Selection of crystals that contain tellurium with a given longitudinal speed of sound

We search 11 crystals that contain tellurium for a longitudinal speed of sound of 3.371 km/s, within 0.030 km/s, calculating one candidate at a time with PBEsol in VASP.

For each candidate, the volume per atom from earlier calculations is given in the table.

```
candidate    structure  volume per atom (Å³)
Na2Sb2Te3Se         Pm                  29.4
Hg2TeSe          P-4m2                  31.7
Cd2TeSe          P-4m2                  31.2
Na3CaYTe4        P-43m                  37.4
EuTe         rock salt                  32.3
CdHgTeSe          P3m1                  31.5
BeCd3Te4         P-43m                  30.8
Zn2TeSe          P-4m2                  25.1
GaTe         rock salt                  24.5
Cu2HgSiTe3S         Cm                  25.0
Pb4TeSe2S       I4/mmm                  29.1
```

Among crystals that contain tellurium, a larger volume per atom has mostly gone with a lower longitudinal speed of sound in earlier results, and the search uses this as a guide. For the first candidate, Na3CaYTe4, the longitudinal speed of sound comes out as 3.200 km/s. The value is too low, so we turn to EuTe, whose volume per atom is smaller at 32.3 Å³. Its result is 3.248 km/s. The result falls short of the target. The next candidate therefore has a smaller volume per atom: BeCd3Te4 (30.8 Å³), which gives 3.460 km/s. A straight line through the last two results puts the target at a volume per atom of about 31.4 Å³. Of the remaining candidates, CdHgTeSe comes nearest (31.5 Å³) and gives 3.043 km/s. Being below the target, this calls for a smaller volume per atom. Cd2TeSe, at 31.2 Å³, gives 3.381 km/s. This crystal satisfies the tolerance and is the one looked for, and the search concludes after five runs.